We look for the pressure that brings the mean nearest-neighbour distance of CoW5 (Cmmm) to 2.643 Å within 0.001 Å, using PBEsol in VASP. Runs are possible at 0, 2.5, 5 and 7.5 GPa, and at no other setting.

The search begins at 0 GPa, which gives 2.651 Å. We know that pressure usually brings the atoms closer together. With the current value too high, this points to 5 GPa, which yields 2.635 Å. A straight line through the last two runs reaches the target at about 2.5 GPa. The nearest available setting, 2.5 GPa, gives 2.643 Å. That is close enough to the target 2.643 Å, and the search ends. It takes three runs in total.

All runs from the steps above appear below, in the order of calculation.

```
pressure (GPa)  mean nearest-neighbour distance (Å)
0                                             2.651
5                                             2.635
2.5                                           2.643
```